## Finding the shear strain between [110] and [001] that gives Ni3Si (Cu3Au type) a chosen mean nearest-neighbour distance

We want the shear strain between [110] and [001] at which Ni3Si (Cu3Au type) has a mean nearest-neighbour distance of 2.415 Å, give or take 0.002 Å, and find it with HSE06 in the unnamed plane-wave code. The runs are restricted to 0, +1.2, +2.4 and +3.6 %. No other settings can be used.

At 0 %, the first value obtained is 2.447 Å.

The first run used the setting at one end of the range, and its value came out too high. That leaves only the settings on one side, so +1.2 % is tried next. It gives 2.437 Å.

Drawing a straight line through the last two results puts the target at roughly +3.8 %. We therefore run at +3.6 %, the closest setting available, and get 2.416 Å.

That is within the tolerance, and the search is complete.